### Adjusting the pressure to reach a target Fermi velocity in ZrMoSiGe (Pmmm)

The question was at which pressure the Fermi velocity of ZrMoSiGe (Pmmm) comes to 5.614 ×10⁵ m/s, within 0.010 ×10⁵ m/s. I answered it by calculations with PBEsol in VASP. Runs are possible only at the following settings: 0, 3, 6 and 12 GPa.

A first run at 3 GPa gave a value of 5.549 ×10⁵ m/s. The result is too low, but a single run cannot indicate the direction. A second run at 0 GPa gave 5.462 ×10⁵ m/s.

Drawing a straight line through the last two results, one arrives at about 5.2 GPa. The closest setting available is 6 GPa, and it gave 5.611 ×10⁵ m/s. With this result the target is met within the tolerance, after three runs.